Which of the crystals that contain magnesium has the wanted effective electron mass

Here are 15 crystals that contain magnesium. We want one whose effective electron mass comes to 0.33 mₑ, within 0.02 mₑ. Candidates are calculated one after another with LDA in Quantum ESPRESSO. For each candidate, the band gap comes from earlier calculations. They are listed below.

```json
[
  {"candidate": "BaMg2Sb2 (P-3m1)", "band gap (eV)": 0.783},
  {"candidate": "Mg2HfTiO6 (Fm-3m)", "band gap (eV)": 1.206},
  {"candidate": "MgPbSe2 (R3m)", "band gap (eV)": 0.986},
  {"candidate": "Ba3MgO4 (Pm-3m)", "band gap (eV)": 0.473},
  {"candidate": "Mg2SiGeN4 (Pc)", "band gap (eV)": 3.579},
  {"candidate": "Mg2CdHg2Te5 (I-4m2)", "band gap (eV)": 0.465},
  {"candidate": "Mg2Ge2SbAs2P (C2)", "band gap (eV)": 0.673},
  {"candidate": "Mg8SeS7 (P3m1)", "band gap (eV)": 2.689},
  {"candidate": "Mg2RuH6 (Fm-3m)", "band gap (eV)": 2.990},
  {"candidate": "MgSiO3 (C2/m)", "band gap (eV)": 4.712},
  {"candidate": "MgZn4CdS6 (R3m)", "band gap (eV)": 1.575},
  {"candidate": "MgTiSnO5 (Cmc2_1)", "band gap (eV)": 3.058},
  {"candidate": "LiMgAs (half-Heusler)", "band gap (eV)": 1.244},
  {"candidate": "MgSnO3 (R-3)", "band gap (eV)": 2.885},
  {"candidate": "MgZn2O3 (Cmc2_1)", "band gap (eV)": 1.727}
]
```

In earlier results for crystals that contain magnesium, those with a larger band gap mostly had a larger effective electron mass. This rule shapes which candidate comes next.

Starting with MgPbSe2, we get 0.46 mₑ. That is too high, so the next candidate should have a smaller band gap. The choice is Mg2CdHg2Te5, whose band gap is 0.465 eV. It gives 0.05 mₑ. A straight line through the last two results puts the target at a band gap of about 0.821 eV. Of the candidates left, BaMg2Sb2 comes nearest, at 0.783 eV. It gives 0.31 mₑ. It lies within the tolerance, so this is the crystal that was sought. The search took three runs.